This search asks at which biaxial strain in the (001) plane ZnCd3Te4 (Cm) reaches a volume per atom of 33.07 Å³, within 0.09 Å³. UPET 0.3.1 with PET-OMAD-S supplies the values. Only the settings -3, -1.5, 0, +1.5 and +3 % are available for a run, and the search stays within them.

At 0 %, the first calculation yields 32.62 Å³. The current result is too low. Since stretching a crystal usually gives it more volume, the next run moves to +3 %, which gives 33.45 Å³. The last two runs, joined by a straight line, point to about +1.6 %. At +1.5 %, the nearest available setting, we find 33.05 Å³. The result falls within the tolerance, which completes the search.